This page records a search among 12 crystals that contain nickel for a maximum zone-centre phonon frequency without LO shift of 419.18 cm⁻¹ (tolerance 20.00 cm⁻¹). Calculations were done one by one with PET-MAD-S 1.6 in UPET 0.3.1. From earlier calculations I have the volume per atom for every candidate:

```
candidate,structure,volume per atom (Å³)
LiNiIO6,P312,10.877
ZrNiSn,half-Heusler,19.051
NiSi,Pmmn,11.347
LaNi2Si2,I4/mmm,16.183
TaNi2,I4/mmm,12.919
MgNi,CsCl type,13.619
NiB,Cmcm,7.886
CoNiAs2,P-3m1,13.719
Hf2NiPtGe2,P-4m2,17.839
NiSn,NiAs type,16.959
ScNi2,cubic Laves,13.402
KNi2Se2,I4/mmm,20.037
```

For crystals that contain nickel, earlier results point to a pattern: a larger volume per atom usually comes with a lower maximum zone-centre phonon frequency without LO shift. That is what I went by here. I began with NiB and got 731.66 cm⁻¹. That is too high, so next is a crystal with a larger volume per atom: CoNiAs2, with 13.719 Å³. It gives 309.08 cm⁻¹. Linear estimate: volume per atom of about 12.199 Å³. Nearest candidate left: TaNi2 (12.919 Å³), result 267.73 cm⁻¹. For TaNi2 the value went the wrong way despite its volume per atom. The rule of thumb does not hold every time, and I carried on. Since the result is below the target, I picked LiNiIO6, with a smaller volume per atom of 10.877 Å³. Its result is 688.98 cm⁻¹. The linear estimate from the last two points gives a volume per atom of about 12.185 Å³. Of the remaining crystals, NiSi comes closest at 11.347 Å³, with 425.34 cm⁻¹. This crystal fits the target within the tolerance, and I stopped the search after five runs.